The aim was to identify, among 11 crystals of space group C2/m, a crystal whose formation energy equals −0.470 eV/atom to within 0.090 eV/atom. Calculations at the PBE level were run with Quantum ESPRESSO for one candidate at a time. The mean nearest-neighbour distance of each candidate is known from earlier calculations and is listed below.

<table>
<tr><th>candidate</th><th>mean nearest-neighbour distance (Å)</th></tr>
<tr><td>La4CuPdO8</td><td>2.161</td></tr>
<tr><td>GePbI4</td><td>3.154</td></tr>
<tr><td>Y2AlGe2Sn</td><td>2.874</td></tr>
<tr><td>Sr4NbAsO8</td><td>2.159</td></tr>
<tr><td>YSc4N5</td><td>2.236</td></tr>
<tr><td>LaNbPb2O6</td><td>2.144</td></tr>
<tr><td>Zr2TiSnS8</td><td>2.513</td></tr>
<tr><td>In3Au5Se4</td><td>2.612</td></tr>
<tr><td>Ge4Te2SeS</td><td>2.832</td></tr>
<tr><td>Ge3SnO8</td><td>1.915</td></tr>
<tr><td>NbAs2</td><td>2.630</td></tr>
</table>

Earlier results for crystals of space group C2/m show that those with a larger mean nearest-neighbour distance mostly have a higher formation energy. This is used to guide the choice of candidates.

1. For Ge3SnO8, calculated first, the result was −1.554 eV/atom.
2. Since the last result was too low, a candidate with a larger mean nearest-neighbour distance was taken. For YSc4N5 (2.236 Å), −1.851 eV/atom was obtained.
3. For YSc4N5, the deviation from the target increased, in contradiction to the rule of thumb. Factors other than the mean nearest-neighbour distance must contribute, and further candidates were considered. A result below the target was obtained, so Ge4Te2SeS was selected, having a larger mean nearest-neighbour distance of 2.832 Å. The calculation gave −0.121 eV/atom.
4. A linear estimate from the last two results indicated a mean nearest-neighbour distance of about 2.712 Å. The nearest remaining candidate, NbAs2 (2.630 Å), yielded −0.533 eV/atom.

This crystal is therefore the one that was sought, and the search is ended.